This search looks for the biaxial strain in the (11-20) plane at which the density of ZnCd3Se2S2 (R3m) comes to 5.10 g/cm³, within 0.02 g/cm³. Each run uses PBEsol in VASP 6.6.1. Only the values -3, -1.5, 0, +1.5 and +3 % can be sampled in the calculations.

The starting point is 0 %. It gives 5.19 g/cm³.

The value is too high at this point. We moved to +1.5 %, since stretching a crystal usually lowers its density. The new value is 5.11 g/cm³. This is within the tolerance of the target. The search ends here.